# Finding the strain along [001] under uniaxial stress for a target volume per atom in In2AsP (P-4m2)

For In2AsP (P-4m2), the strain along [001] under uniaxial stress is varied until the volume per atom reaches 26.841 Å³, within 0.020 Å³. Each value comes from PBEsol in Quantum ESPRESSO 7.5. Runs are only possible at the settings -2, -1, 0, +1 and +2 %.

A first run at 0 % yields 26.716 Å³. The value so far is too low. Since stretching a crystal usually gives it more volume, the next setting is +2 %, which gives 26.892 Å³.

The last two runs, joined by a straight line, point to about +1.4 %. The closest setting we can use is +1 %, giving 26.805 Å³. The search ends without a match. The target of 26.841 Å³ falls between the results of the neighbouring settings +1 % and +2 %, and both miss it by more than the tolerance. +1 % comes closest, at 26.805 Å³. Linear interpolation puts the target near +1.4 %.

The following table gives every run from this page in the order it was made.

```json
[
  {"strain (%)": 0, "volume per atom (Å³)": 26.716},
  {"strain (%)": 2, "volume per atom (Å³)": 26.892},
  {"strain (%)": 1, "volume per atom (Å³)": 26.805}
]
```